## Target lattice parameter c of Al5CoRh4 (P4/m) and the corresponding pressure

For Al5CoRh4 (P4/m), the pressure that brings the lattice parameter c to 2.8945 Å within 0.0040 Å was sought through calculations with MACE-MPA-0 in MACE 0.3.16. The settings available for the runs are limited to 0, 5, 10 and 20 GPa.

At 0 GPa, the first calculation yielded 2.9731 Å. The result up to this point was too high. This, together with the fact that pressure usually shortens the lattice parameters, led to 5 GPa being calculated next, and 2.9501 Å was obtained. According to a straight line through the two latest results, the target lies at about 17.1 GPa. At 20 GPa, the nearest possible setting, 2.8962 Å was obtained. As this falls within the tolerance, no further settings were examined.

The runs described above are listed in the following table in the order in which they were performed.

```
pressure (GPa),c (Å)
0,2.9731
5,2.9501
20,2.8962
```